Our aim was to locate the strain along [0001] under uniaxial stress at which ZrMoS4 (P-6m2) has a density of 4.589 g/cm³, allowing a deviation of 0.007 g/cm³, and we did this through a series of PBE+D3(BJ) calculations in VASP. The set of settings we were able to run comprises -1.6, -0.8, 0, +0.8 and +1.6 % and nothing else.

At 0 %, the first calculation returned 4.521 g/cm³. Since stretching a crystal usually lowers its density, and the value found so far was too low, the search shifted to −0.8 %, where the result was 4.554 g/cm³. Drawing a straight line through the two most recent results puts the target near −1.65 %. We therefore chose −1.6 %, which is as close as the settings allow, and found 4.587 g/cm³. That is close enough to the target of 4.589 g/cm³, and no further runs were needed.